The goal is a minimum direct gap of 8.19 eV, within 0.20 eV, among 8 crystals that contain beryllium. The candidates are calculated one by one with HSE06 in VASP. These calculations start from structures that had already been relaxed with PBE+D3(BJ). We already have the mean atomic mass for all candidates, and it is listed here.

```
candidate        mean atomic mass (u)
Be2SbI (P3m1)                    66.7
BeCl2 (Ibam)                     26.6
BeI2 (Ibam)                      87.6
Be2PI (P3m1)                     44.0
Be2AsI (P3m1)                    55.0
Be2BiI (P3m1)                    88.5
ZnBeTeSe (Pmm2)                  70.2
Be2PI (R3m)                      44.0
```

Earlier results for crystals that contain beryllium show that those with a higher mean atomic mass mostly have a smaller minimum direct gap, and this guides which candidate to try next.

1. The search begins with Be2AsI, at 2.87 eV.
2. Because the result is too low, we choose BeCl2 next, whose mean atomic mass of 26.6 u is lower. Its value is 8.11 eV.

This is the crystal we were looking for, so the search ends here, after two runs.